Here we search for the biaxial strain in the (001) plane that brings the mean nearest-neighbour distance of GaIn2As3 (Imm2) to 2.5752 Å, to within 0.0010 Å. Each trial is a calculation with PBE in GPAW. Only -1, 0, +1 and +2 % are available as settings for the runs, and any answer must be chosen from among them.

A first run at +1 % gives us 2.5669 Å. Since the result so far is too low and since stretching a crystal usually moves its atoms apart, the sensible next step is +2 %. Running it gives 2.5756 Å.

That result is close enough to the target, 2.5752 Å, and the search ends after two runs. For a more precise answer, interpolation between the runs puts exactly 2.5752 Å at about +1.95 %.